We determine the share of S replaced by Se for which the formation energy of SnS2 (Fd-3m) equals −0.3659 eV/atom within 0.0003 eV/atom, and we do so by running MACE-MPA-0 calculations in MACE 0.3.16. Only the settings 0, 25, 62.5, 87.5 and 100 % are open to us for calculations.

We start at 62.5 % and obtain −0.3709 eV/atom. We are below the target but cannot yet tell which way to go, so we run at 25 % as well. This gives −0.3828 eV/atom.

We fit a straight line to the last two runs and find the target at roughly 78 %. Running at 87.5 %, the nearest available setting, gives −0.3658 eV/atom. This meets the target of −0.3659 eV/atom within the tolerance, and the search finishes after three runs.

To keep track of the steps, the table below sets out every run in the order in which it happens.

<table>
<tr><th>share replaced (%)</th><th>formation energy (eV/atom)</th></tr>
<tr><td>62.5</td><td>−0.3709</td></tr>
<tr><td>25</td><td>−0.3828</td></tr>
<tr><td>87.5</td><td>−0.3658</td></tr>
</table>